Goal: find the strain along [1-100] under uniaxial stress that brings the uniaxial stress of Li13Sn5 (P-3m1) to 0.874 GPa within 0.100 GPa, using PBEsol calculations in the unnamed code. Only the following settings can be run: -1.6, -0.8, +0.8 and +1.6 %.

At +0.8 % the result is 0.495 GPa. Status: the value is too low. From physics, more stretching needs more tensile stress. I therefore ran +1.6 % next, which returned 0.936 GPa.

The result is within tolerance of the target, so no further runs are needed. Total: two runs. If I interpolate between the runs, 0.874 GPa itself would fall at about +1.488 %.